Target: a volume per atom of 12.97 Å³ (within 0.50 Å³) among 10 crystals of space group I4_1/amd. Candidates are calculated one at a time with r2SCAN using VASP. The candidates and their mean atomic masses, known in advance:

| candidate | mean atomic mass (u) |
|---|---|
| SiO2 | 20.03 |
| Rh | 102.91 |
| As | 74.92 |
| Zr | 91.22 |
| ZrSiO4 | 30.55 |
| As2S | 60.63 |
| Bi2Te | 181.85 |
| Fe | 55.84 |
| TiO2 | 26.62 |
| Zn | 65.38 |

Among crystals of space group I4_1/amd, a higher mean atomic mass has mostly gone with a larger volume per atom in earlier results. The choice of the next candidate relies on this, within crystals of space group I4_1/amd only. The first candidate is SiO2, with a volume per atom of 8.53 Å³. The result falls short of the target. Next is Fe, whose mean atomic mass is higher at 55.84 u, and it gives 13.06 Å³. With this result the crystal meets the target of 12.97 Å³, after two runs in all.